Among 12 crystals that contain bismuth, we look for one with a Debye temperature of 394 K, within 9 K, calculating each candidate separately with SevenNet-0 in SevenNet.

The table lists the mean nearest-neighbour distance of each candidate, taken from earlier calculations.

```
candidate   structure  mean nearest-neighbour distance (Å)
TaSn2BiO6         R-3                                2.127
YPtBi        P4_2/mmc                                2.951
Na6BiAs         P-6m2                                3.044
Sc2PdPtBi2        R3m                                2.809
AlFeBi2O6          R3                                2.015
Ga6BiPO14         R3m                                1.826
AlBi3O6            R3                                2.078
Na6BiSb         P-6m2                                3.154
Sr4Bi2O        I4/mmm                                2.892
NiSnBi2O6          R3                                2.131
Y2ScBiO6           R3                                2.195
Na6BiP          P-6m2                                2.986
```

Within crystals that contain bismuth, those with a larger mean nearest-neighbour distance have mostly shown a lower Debye temperature in earlier results, and this guides the search.

1. The first candidate is NiSnBi2O6, and its Debye temperature comes out as 299 K.
2. Since the value is too low, we turn to Ga6BiPO14, with a smaller mean nearest-neighbour distance of 1.826 Å. The result is 395 K.

With this result, the search has found its crystal after two runs.